Target for this series: a density of 10.813 g/cm³ for TaNO (P2_1/c), within 0.010 g/cm³, by adjusting the strain along [001] under uniaxial stress. Calculations are done with PBE in the unnamed plane-wave code. It should be recorded that runs were possible at -3.6, -2.4, -1.2 and 0 % and at no other settings.

Starting at -2.4 %, the calculation yielded 10.887 g/cm³. Since the value so far is too high and stretching a crystal usually lowers its density, the search continued with -1.2 %. This run gave 10.816 g/cm³. This meets the target of 10.813 g/cm³: at -1.2 %, the result is 10.816 g/cm³. The search took two runs.